The aim is to find the strain along [0001] under uniaxial stress at which the mean nearest-neighbour distance of YCuO2 (P6_3/mmc) reaches 1.9585 Å, within 0.0010 Å. Calculations with PET-OMat-S in UPET 0.3.1 are used. Runs can be made at -1.6, -0.8, 0, +0.8 and +1.6 % and at no other settings.

The first run, at 0 %, gives 1.9459 Å. The result so far is too low. The search continues on the side indicated by the fact that stretching a crystal usually moves its atoms apart, with +0.8 % giving 1.9521 Å. The last two runs, joined by a straight line, point to about +1.63 %. The nearest setting, +1.6 %, gives 1.9587 Å. This is within tolerance of the target, 1.9585 Å, and the search ends after three runs.